**A screen of crystals of four elements for a chosen maximum zone-centre phonon frequency without LO shift**

Among 16 crystals of four elements, we look for a maximum zone-centre phonon frequency without LO shift of 754 cm⁻¹, allowing a tolerance of 20 cm⁻¹. The maximum zone-centre phonon frequency without LO shift is computed with MACE-MPA-0 in MACE, one candidate at a time.

The mean nearest-neighbour distance of each candidate is known from earlier calculations and is listed in the following table.

```
candidate            mean nearest-neighbour distance (Å)
NiCuPtMo9 (P4mm)                                    2.72
CaZrPd6Si4 (P6/mmm)                                 2.59
Ga5InAs2N8 (P-42m)                                  2.02
Zr3Al3Cu2Pt (P-62m)                                 2.63
Ga2CuAuO4 (P-6m2)                                   1.98
Ba2ZrHfP4 (P4mm)                                    2.68
Zn2CdHgS4 (Cm)                                      2.41
Nb2Cr2CN (P2_1/m)                                   2.03
Mg2ZnGeO4 (Amm2)                                    2.00
SrCa2Ni3O6 (Cmmm)                                   2.10
Al4GaSb2As3 (R3m)                                   2.52
MgNbAl2O6 (R32)                                     1.91
BaCaC2O6 (R-3m)                                     1.57
BaCa2PbSe (P4/mmm)                                  3.08
LaInRh2Pb (I4mm)                                    2.80
SiGe2PbS5 (Cm)                                      2.39
```

Earlier results for crystals of four elements show that those with a larger mean nearest-neighbour distance mostly have a lower maximum zone-centre phonon frequency without LO shift. This tendency guides the choice among the candidates.

The first candidate is Nb2Cr2CN, with a maximum zone-centre phonon frequency without LO shift of 613 cm⁻¹. The result lies below the target. Moving to a smaller mean nearest-neighbour distance, we calculate MgNbAl2O6 (mean nearest-neighbour distance 1.91 Å) and find 743 cm⁻¹. This crystal matches the target of 754 cm⁻¹ within the tolerance and is the one that was looked for.